# Searching crystals of space group R-3c for a target minimum direct gap

Which of 11 crystals of space group R-3c has a minimum direct gap of 4.021 eV, within 0.200 eV? We calculate the minimum direct gap for one candidate at a time, with revTPSS in VASP 6.6.1. The geometries are those relaxed with PBEsol, not with the method used for the values. The mean atomic mass needs no new calculation. The table shows it for each candidate.

```
candidate  mean atomic mass (u)
Al2O3                      20.4
LiBiO3                     52.8
Sc2O3                      27.6
AlBO3                      17.2
In5Cl9                     63.8
In2O3                      55.5
Rh2O3                      50.8
LiNbO3                     29.6
KBe2BO3F2                  17.1
Ga2O3                      37.5
YAlSe3                     70.6
```

Among crystals of space group R-3c, a higher mean atomic mass mostly goes with a smaller minimum direct gap, as earlier results show. This guides our next pick.

1. The search begins with Rh2O3, at a minimum direct gap of 1.062 eV.
2. The result lies below the target. The next candidate needs a lower mean atomic mass. We take Al2O3 (20.4 u) and get 6.191 eV.
3. The linear estimate gives a mean atomic mass of about 33.3 u. Of the crystals left, LiNbO3 lies nearest, at 29.6 u. We get 2.750 eV.
4. A straight line through the last two results puts the target at a mean atomic mass of about 26.2 u. Sc2O3 comes nearest among those left, with 27.6 u. It gives 4.540 eV.

Compare the remaining candidates with the range from 27.6 u to 29.6 u. The results so far and the search rule put the wanted mean atomic mass inside this range. No untried candidate lies inside it. The search therefore ends without a result. Of the crystals computed, Sc2O3 gives the closest value, 4.540 eV.